Runs with PBE in Quantum ESPRESSO search for the pressure that brings the minimum direct gap of Li2TaPO6 (P4/m) to 2.79 eV, within 0.01 eV. Runs are possible only at 0, 2, 4 and 8 GPa.

A first calculation at 8 GPa returns 2.96 eV. Already at an end of the range, the first run gave a value that is too high. That leaves settings on one side only. Next is 2 GPa, which gives 2.81 eV. That step moved toward the target, not far enough. A run at 0 GPa yields 2.75 eV. No setting hits the target. 0 GPa and 2 GPa are neighbours, and 2.79 eV lies between their results, but neither result is within the tolerance. Closest is 2 GPa, with 2.81 eV. A straight line between the two reaches 2.79 eV at about 1.3 GPa.